Problem: at which share of Sr replaced by Ca does the lattice parameter c of BaSrO2 (P-6m2) reach 6.481 Å, within 0.007 Å? Calculations with rigid-ion Morse in LAMMPS 22 Jul 2025 answer this. The setting must be one of 0, 33.3, 66.7 and 100 %, as no other runs are possible.

A first calculation at 0 % yields 6.587 Å. At the outermost setting the value was already too high. The remaining settings therefore all lie on one side, and 66.7 % comes next, giving 6.480 Å. Since this lies within the tolerance of the target value, no further runs are needed.